# Which of the crystals that contain indium has the wanted degree of spin polarisation near the Fermi level

The goal is a degree of spin polarisation near the Fermi level of 97.03 %, with a tolerance of 3.00 %, among 15 crystals that contain indium. We work through them one by one with WC calculations in FLEUR MaX-R8.1. We took the structures as relaxed with PBEsol and then ran the calculations on them. The table gives the mean atomic mass for each candidate, which we have already.

| candidate | mean atomic mass (u) |
|---|---|
| InFeCuMo (P4mm) | 82.5 |
| Ce3In (Cu3Au type) | 133.8 |
| Li4In2CoAg (R3m) | 53.0 |
| Mn6ZnInC2 (P4/mmm) | 53.4 |
| GdInPt4 (F-43m) | 175.4 |
| Co3InN (Pm-3m) | 61.1 |
| VInO3 (R3c) | 42.8 |
| MnInNiRh (Pmmm) | 82.8 |
| Mn3InC (Pm-3m) | 58.3 |
| In4Mo (Immm) | 111.0 |
| In2Fe4Co (R-3m) | 73.1 |
| InCoCu2 (P4mm) | 75.2 |
| YIn2Ru3 (P6/mmm) | 103.6 |
| Ce3InO (Pm-3m) | 110.2 |
| Pr3InO (Pm-3m) | 110.7 |

For crystals that contain indium, the mean atomic mass and the degree of spin polarisation near the Fermi level have mostly moved in opposite directions in earlier results: a higher mean atomic mass, a lower degree of spin polarisation near the Fermi level. That tells us where to look next.

So we try Ce3In first, and the degree of spin polarisation near the Fermi level is 32.24 %. Too low. We go to a lower mean atomic mass and take Li4In2CoAg, whose mean atomic mass is 53.0 u. That gives 23.28 %. Against what the rule of thumb suggests, Li4In2CoAg takes us further from the target, which shows the mean atomic mass isn't the whole story. We're under the target, so the next candidate should have a lower mean atomic mass. VInO3 has 42.8 u, and it comes out at 96.51 %. That is within the tolerance, so this crystal is the one we were looking for, found after three runs.